This part looks for the biaxial strain in the (0001) plane that gives CaZnCdO3 (P3m1) a density of 5.141 g/cm³, within 0.010 g/cm³. All runs use PBEsol in Quantum ESPRESSO. The settings we can compute are limited to -4.5, -3, -1.5 and 0 %.

The starting point is 0 %, with a result of 4.900 g/cm³.

The value so far is too low. Since stretching a crystal usually lowers its density, the next setting to try is -1.5 %, which gave 4.966 g/cm³.

Following a straight line through the last two runs, the target falls at about -5.5 %. So the next run is at -4.5 %, the nearest available setting, giving 5.135 g/cm³.

That is within the tolerance, so the search stops here.